We search 8 crystals that contain niobium for one whose refractive index equals 2.925 within 0.010. Each candidate in turn gets a calculation with AM05 in VASP. r2SCAN provides the relaxed crystal structures that these calculations start from.

The table below lists the band gap of every candidate, taken from earlier calculations.

```
candidate          band gap (eV)
LiNbO2 (P6_3/mmc)           1.62
RbKNb2O6 (R3m)              2.45
TaNbGa2O8 (P2)              3.19
CsKNb2O6 (R3m)              2.79
KLiNb2O6 (R3m)              2.54
NbBiO4 (P2/c)               2.21
TaNbBi2O8 (P2)              2.34
Sc2TaNbO8 (P2)              3.64
```

Among crystals that contain niobium, a larger band gap mostly goes with a lower refractive index, as earlier results show. The search uses this to choose its candidates. The search starts with Sc2TaNbO8, whose refractive index comes out as 2.307. Too low, so we pick a crystal with a smaller band gap, namely NbBiO4 at 2.21 eV. It yields 2.630. This is too low, so the next candidate has a smaller band gap: LiNbO2, with 1.62 eV. It gives 2.918. With this result, the search has found the crystal it needs.